### Solution: choosing the pressure that gives Cu2NF (P-4m2) its wanted density

Question: which pressure gives Cu2NF (P-4m2) a density of 6.34 g/cm³, within 0.04 g/cm³? It is answered by runs with PET-OMat-S in UPET 0.3.1. The setting must be one of 0, 5, 10 and 15 GPa, as no other runs are possible.

Run one is made at 0 GPa and gives 5.58 g/cm³. Known from physics: pressure raises the density. With the current value too low, the search moves to 10 GPa and obtains 6.09 g/cm³. From the last two runs, a linear estimate gives about 14.9 GPa. Of the settings available, 15 GPa is nearest: 6.31 g/cm³. Since this lies within the tolerance of the target value, no further runs are needed.